So, for TaAlO4 (C2/m): which biaxial strain in the (001) plane brings its minimum direct gap to 4.329 eV, to within 0.006 eV? We'll work it out with PBE, using CP2K 2026.2. We can only run it at -1.5, -0.75, 0, +0.75 and +1.5 %, so those are the settings to pick from.

Our first run is at 0 %, and it comes out at 4.412 eV. The value is above the target, but one run doesn't tell us which way to move. At −0.75 % we get 4.431 eV. That step took us further off, so we switch sides and try +0.75 %. It gives 4.395 eV. Right direction, not enough. Next we try +1.5 %, further along, and get 4.331 eV. This is close enough to 4.329 eV, within the tolerance, so the search is done after four runs.